For HfNb3N4 (R-3m), we look for the pressure at which the density equals 10.20 g/cm³ within 0.01 g/cm³. Each run uses PBEsol in VASP. The calculations cover only the settings 0, 2, 4, 6 and 8 GPa.

The first run, at 4 GPa, gives 10.09 g/cm³. So far the value is too low. Given that pressure raises the density, the search turns to 8 GPa, where the calculation yields 10.20 g/cm³. The value falls within the tolerance, which concludes the search.